**Search over pressure for a target band gap of ScInO3 (C2/m)**

The band gap of ScInO3 (C2/m) was to be brought to 3.018 eV, within 0.010 eV, by choice of the pressure. The runs used PBEsol in VASP. Only the settings 0, 2.5, 5 and 10 GPa were available for the runs.

The run at 0 GPa came first and gave 2.860 eV. With the first run already at the end of the available settings and its result too low, only one side was left to search. The run at 2.5 GPa followed and gave 2.939 eV. From the last two runs, a linear estimate pointed to about 5.0 GPa. At 5 GPa, the nearest setting available, the result was 3.011 eV. This was within the tolerance, and the search ended after three runs.

Each run described above appears below, in the order in which it was made.

```
pressure (GPa)  band gap (eV)
0                       2.860
2.5                     2.939
5                       3.011
```